The task is to find, among 15 crystals of space group R3m, one whose elastic constant C11 is 450 GPa to within 10 GPa. Each candidate is calculated separately with PET-OMAD-S in UPET 0.3.1. For each candidate the mean nearest-neighbour distance is already known from earlier calculations:

| candidate | mean nearest-neighbour distance (Å) |
|---|---|
| GaIn3Sb4 | 2.7544 |
| Si2GeSn2C3 | 2.0513 |
| In5Sb4P | 2.7338 |
| LiSiGe | 2.4954 |
| Si6GeC7 | 1.8930 |
| MgCdS2 | 2.4648 |
| Zn3Be2Te3Se2 | 2.4035 |
| B5SbAs2P2 | 2.0157 |
| In4As3P | 2.6010 |
| RbBrO3 | 1.9549 |
| K2Ba3SrCa2 | 4.1151 |
| GaAl3As4 | 2.4564 |
| BaSrPI | 3.1660 |
| SrAg4SbAs | 2.7859 |
| Sc4In3N7 | 2.2600 |

Earlier results for crystals of space group R3m show that those with a larger mean nearest-neighbour distance mostly have a lower elastic constant C11. This guides the choice.

For the first candidate, SrAg4SbAs, the calculation gives 121 GPa.

Since the value is too low, we choose RbBrO3, whose mean nearest-neighbour distance is smaller, at 1.9549 Å. Its result is 42 GPa.

The rule of thumb fails for RbBrO3, whose result moved away from the target. So the mean nearest-neighbour distance is not the whole story. We continue the search. To bring the value up, we pick a crystal whose mean nearest-neighbour distance is smaller: Si6GeC7, at 1.8930 Å. The result is 456 GPa.

The search is therefore complete after three runs, and this crystal is the answer.